Calculations with r2SCAN, run in the unnamed code, are used to find the pressure that gives Al12CuRu (Amm2) a lattice parameter c of 6.566 Å within 0.008 Å. The available settings are limited to 0, 2.5, 5 and 10 GPa, and no runs can be made at other values.

A first run is made at 5 GPa. It gives 6.475 Å.

The value obtained is too low. Physically, pressure usually shortens the lattice parameters. The search accordingly proceeds to 2.5 GPa, with a result of 6.520 Å.

From a straight line through the last two points, about −0.1 GPa is expected to meet the target. The nearest setting is 0 GPa, and it gives 6.566 Å.

The result lies within the tolerance of the target value, so the search is complete after three runs.